Task: among 9 crystals of space group I4/mmm that contain oxygen, find one with a volume per atom of 19.1 Å³, within 0.4 Å³. The volume per atom is calculated one candidate at a time with PBE in the unnamed code. Already at hand is the mean atomic mass of every candidate:

| candidate | mean atomic mass (u) |
|---|---|
| MgCd2SO2 | 52.20 |
| Mg3Te2O | 57.35 |
| LiB4O2 | 11.74 |
| Cu3O2 | 44.53 |
| Zn2SbO4 | 45.22 |
| Ni2CuO3 | 38.15 |
| Cd3O2 | 73.85 |
| Zr2AgO4 | 50.62 |
| BiAs2O2 | 78.16 |

In earlier results on crystals of space group I4/mmm that contain oxygen, mean atomic masses and volumes per atom mostly rise together: a higher mean atomic mass, a larger volume per atom. That guides the choice.

First up: Ni2CuO3. Result: 9.4 Å³. To bring the value up, the next candidate has a higher mean atomic mass: Cd3O2 (73.85 u). It returns 19.3 Å³. With this result, the crystal sought is identified.